The strain along [001] under uniaxial stress at which GaIn2Sb3 (Pm) reaches the density I was after

My question here is simple: what strain along [001] under uniaxial stress brings the density of GaIn2Sb3 (Pm) to 5.309 g/cm³, give or take 0.009 g/cm³? To find out, I ran PET-OMat-S calculations in UPET. Only the following settings could be computed: -3, -1.5, 0, +1.5 and +3 %.

My first run, at 0 %, gives 5.360 g/cm³.

So far the value was too high. It is well established that stretching a crystal usually lowers its density, so the next setting to try was +1.5 %, and it gave 5.314 g/cm³. That result lies within the tolerance, so two runs were all it took.